I looked for a crystal among 17 crystals that contain cadmium whose elastic constant C12 is 71.37 GPa, allowing 4.00 GPa either way, using SevenNet-0 in SevenNet 0.13.0 on one candidate at a time. Below is the volume per atom of each candidate, taken from earlier calculations.

```
candidate            volume per atom (Å³)
LiMg2Cd3O8 (R3m)                    13.16
ZnCdSn2O4 (P4/mmm)                  14.34
ZnCd2HgTe4 (P3m1)                   34.75
MgGaCd (I-4m2)                      24.02
AlGa3Cd4As4S4 (R3m)                 24.72
Cd2Co6CN (P4/mmm)                   11.10
ZnCd2O3 (P-6m2)                     14.77
Cd4Ag5 (I4/mmm)                     19.47
Mg6CdSn (P4/mmm)                    22.47
MgZn4CdO6 (R3)                      13.07
MgCd5Se3S3 (P3m1)                   27.55
ZnCdSiGeO6 (R3)                     10.63
ZnCd4O5 (R-3m)                      12.94
Ba3V2CdO9 (P-3m1)                   13.99
Sc2Zn2CdO6 (R3m)                    13.31
Ba3CdSb2O9 (P-3m1)                  15.03
Zn3CdSeS3 (R3m)                     22.46
```

In earlier results for crystals that contain cadmium, the volume per atom and the elastic constant C12 mostly move in opposite directions, with a larger volume per atom usually meaning a lower elastic constant C12. This guides my choice.

I start with ZnCdSiGeO6, which gives 134.24 GPa. That is too high, so I take a crystal with a larger volume per atom: Zn3CdSeS3, with 22.46 Å³. It gives 48.16 GPa. The last two results define a straight line that reaches the target at a volume per atom of about 19.27 Å³. Of the candidates not yet calculated, Cd4Ag5 (19.47 Å³) is closest, and its result is 63.52 GPa. The value falls short, so the next candidate is Ba3CdSb2O9, with the smaller volume per atom of 15.03 Å³. I get 70.45 GPa. I stopped here, since this crystal fits the target of 71.37 GPa.